Goal: find the share of Nb replaced by V at which the volume per atom of Ta3Nb3AsP5 (Cm) equals 15.8 Å³ to within 0.1 Å³. Method: PBEsol calculations in VASP. The available settings are 0, 33.3, 66.7 and 100 %. Values between them cannot be run.

Starting at 66.7 %, the calculation gives 15.0 Å³. Too low. A single run does not say which way to change the setting, so the next run is at 33.3 %. It gives 15.4 Å³.

The direction was right, but the step was too small. A run at 0 %, further in the same direction, gives 15.8 Å³. This result is within the tolerance, and the search ends after three runs.